The task here is to find the share of Si replaced by Pb at which the maximum zone-centre vibration frequency of SiGe (zinc blende) comes to 170.49 cm⁻¹, within 10.00 cm⁻¹. We answer it by calculation with PBE in GPAW 26.7.0. Only a discrete set of settings can be examined here, namely 0, 25, 50, 75 and 100 %.

The search starts at 25 %, where the calculation gives 362.89 cm⁻¹. Too high, then. To learn which way the value moves, a second run is made at 75 %, yielding 308.03 cm⁻¹.

We moved the right way, though not far enough, and so continue to 100 %, which yields 173.88 cm⁻¹. That is within the tolerance, and the search stops here.

Taken together, the runs just described form the sequence shown in the table below.

```
share replaced (%)  max. vibration at Γ (cm⁻¹)
25                                      362.89
75                                      308.03
100                                     173.88
```